Protocol: the strain along [010] under uniaxial stress needed for a target band gap of Ge3SnSe3S (Pm)

Aim: the strain along [010] under uniaxial stress that brings the band gap of Ge3SnSe3S (Pm) to 1.208 eV, within 0.006 eV. Method: HSE06@PBE in GPAW. I took the crystal structures from a previous relaxation with rev-vdW-DF2. My calculations are restricted to the settings 0, +1.2, +2.4 and +3.6 %, so I cannot evaluate any value in between.

At 0 %, the first calculation yields 1.125 eV.

Because the starting setting was already at the edge of the range and its result was too low, the search can only move in one direction. I take +1.2 % and obtain 1.205 eV.

This is within the tolerance, so I stop here.